The question addressed is which pressure brings the band gap of Al2GaInN4 (P4/mmm) to 1.392 eV, within 0.009 eV. Answers are obtained from revPBE calculations carried out in FLEUR. The calculations were performed on structures that had been relaxed with PBEsol beforehand. Calculations are available only at the following settings: 0, 2, 4 and 8 GPa.

Starting at 0 GPa, one obtains 1.298 eV.

The first run used the extreme setting, and the value it gave is too low. Only settings on one side of the range remain, so 2 GPa is tried next. It gives 1.348 eV.

The last two results, joined by a straight line, point to about 3.8 GPa. Calculation at the nearest available setting, 4 GPa, returns 1.397 eV.

The result lies within the tolerance, so the search is concluded.